Adjustment of thickness of a film with (001) faces to meet an electron affinity specification for NaF (rock salt)

This memo reports a search for the thickness of a film with (001) faces at which NaF (rock salt) has an electron affinity of 0.807 eV, to within 0.004 eV. All runs use HSE06@PBE in GPAW 26.7.0. All geometries come from an earlier relaxation with LDA. Only the following settings can be checked: 4.5, 6.8, 9 and 11.3 Å.

Starting at 4.5 Å yields 0.929 eV.

The first run used the setting at one end of the range, and its value came out too high. Only settings on one side remain, so 9 Å is next. It gives 0.817 eV.

Not far enough yet. At 11.3 Å, one step further, the result is 0.807 eV.

This lies within tolerance of the target of 0.807 eV, and the search ends after three runs.